The search covers 10 crystals of space group I4/mcm that contain fluorine. The goal is a band gap on the k-point mesh of 4.22 eV within 0.10 eV, calculated for each candidate in turn with PBE+U in VASP. Zero stands for any gap under 0.1 eV.

For each candidate you already know the mean atomic mass, as listed here.

```json
[
  {"candidate": "MnPdF4", "mean atomic mass (u)": 39.56},
  {"candidate": "Sr3CrO4F", "mean atomic mass (u)": 44.21},
  {"candidate": "FeHgF4", "mean atomic mass (u)": 55.40},
  {"candidate": "FeAuF4", "mean atomic mass (u)": 54.80},
  {"candidate": "CdNiF4", "mean atomic mass (u)": 41.18},
  {"candidate": "CaMnF4", "mean atomic mass (u)": 28.50},
  {"candidate": "Cs4VCuF8", "mean atomic mass (u)": 57.01},
  {"candidate": "CaFeF4", "mean atomic mass (u)": 28.65},
  {"candidate": "CsFe2F7", "mean atomic mass (u)": 37.76},
  {"candidate": "Sr3VO4F", "mean atomic mass (u)": 44.09}
]
```

Among crystals of space group I4/mcm that contain fluorine, those with a higher mean atomic mass mostly have a smaller band gap on the k-point mesh in earlier results, and this guides our choice.

First you compute Sr3VO4F and get 1.55 eV. To raise the value, you take CaMnF4, with a lower mean atomic mass (28.50 u), and obtain 4.27 eV. The value is close enough to 4.22 eV, so this crystal is the answer.